## Setting the density of GaIn3Te4 (P3m1) by adjusting the biaxial strain in the (0001) plane

Using PBE+D3(BJ) in VASP, we look for the biaxial strain in the (0001) plane that brings the density of GaIn3Te4 (P3m1) to 5.727 g/cm³, within 0.010 g/cm³. The set of possible runs is fixed: -1, 0, +1 and +2 %.

The first run, at 0 %, gives 5.648 g/cm³.

So far the result is too low, and we know that stretching a crystal usually lowers its density. That points to −1 % as the next setting. It gives 5.729 g/cm³.

This meets the target of 5.727 g/cm³ within the tolerance, so no further runs are needed.